The question is which of 11 films that contain carbon has an ionisation energy of 4.966 eV, within 0.030 eV. I calculate the ionisation energy for one candidate at a time with PBE+D3(BJ) in CP2K 2026.2. The geometries had been relaxed with PBE before I ran these calculations.

For each candidate the band gap is available from earlier calculations and is listed here.

| candidate | crystal structure | film | band gap (eV) |
|---|---|---|---|
| Al2Ga2C3(11-20) | R-3m | 8.4 Å | 0.851 |
| K2Ge2CS(11-20) | P3m1 | 7.0 Å | 0.425 |
| SnC(11-20) | wurtzite | 3.6 Å, H-capped | 3.807 |
| Cs2TeC2SN2(100) | – | 8 Å, Te at the surface | 3.575 |
| GeSn4C3(11-20) | R3m | 3.8 Å | 0.615 |
| Cs2C2SN2O(100) | – | 8 Å, O at the surface | 4.145 |
| CsCSN(100) | – | 8 Å, S at the surface | 4.026 |
| Cs2SeC2SN2(100) | – | 8 Å, Se at the surface | 3.804 |
| BaMgC2O6(11-20) | R-3m | 10.2 Å | 3.838 |
| In2TeC(11-20) | R3m | 4.0 Å | 1.050 |
| Si3C(11-20) | P3m1 | 3.4 Å | 0.164 |

Among films that contain carbon, a larger band gap has mostly gone with a higher ionisation energy in earlier results. I let this guide my choice. I begin with Cs2SeC2SN2(100) and obtain an ionisation energy of 5.274 eV. Too high. The next candidate has a smaller band gap: In2TeC(11-20) (1.050 eV). The result is 5.015 eV. I estimate with a straight line through the last two results that the target lies at a band gap of about 0.529 eV. The nearest remaining candidate, GeSn4C3(11-20) (0.615 eV), gives 4.952 eV. The result is close enough to 4.966 eV, so this crystal is my answer.